### Tuning the volume per atom of AlB2AsP2 (P3m1) through the strain along [0001] under uniaxial stress

The aim of this part of the work was to locate the strain along [0001] under uniaxial stress for which the volume per atom of AlB2AsP2 (P3m1) equals 15.33 Å³ within a tolerance of 0.02 Å³. The calculations were carried out with PET-MAD-S 1.6 in UPET. Since runs are possible only at -1.2, 0, +1.2 and +2.4 %, the answer is restricted to these values.

The first calculation, at +1.2 %, gives 15.22 Å³. It is known that stretching a crystal usually gives it more volume. As the current result was too low, this pointed to +2.4 % as the next setting, and the run there gave 15.34 Å³.

This is close enough to the target of 15.33 Å³ to fall within the tolerance, which ended the search. Interpolation between the existing runs indicates that exactly 15.33 Å³ corresponds to a setting of about +2.30 %.